Finding a crystal with a wanted density among crystals that contain niobium

We searched 8 crystals that contain niobium for a density of 7.667 g/cm³ within 0.200 g/cm³, calculating one candidate at a time with LDA in GPAW.

The mean atomic mass is already known for all candidates:

| candidate | mean atomic mass (u) |
|---|---|
| TaNbCrC3 (P3m1) | 60.3 |
| NaNbO3 (R3c) | 32.8 |
| LiNbO2 (P6_3/mmc) | 33.0 |
| LuNbSi2O8 (I-4m2) | 37.7 |
| ZrNbN2 (I4_1/amd) | 53.0 |
| Nb3Ge (Pm-3n) | 87.8 |
| NbSiC2 (P6_3mc) | 36.3 |
| TiNb2N3 (P-6m2) | 45.9 |

For crystals that contain niobium, earlier results mostly pair a higher mean atomic mass with a higher density, and this guides the search.

1. The first candidate is LiNbO2, with a density of 5.989 g/cm³.
2. Since the value is too low, we pick ZrNbN2 with its higher mean atomic mass (53.0 u) and obtain 8.147 g/cm³.
3. A linear estimate from the last two results points to a mean atomic mass near 48.6 u, so we take TiNb2N3 (45.9 u), the nearest remaining, and get 7.611 g/cm³.

That is within tolerance. This crystal is the one looked for, and the search ends.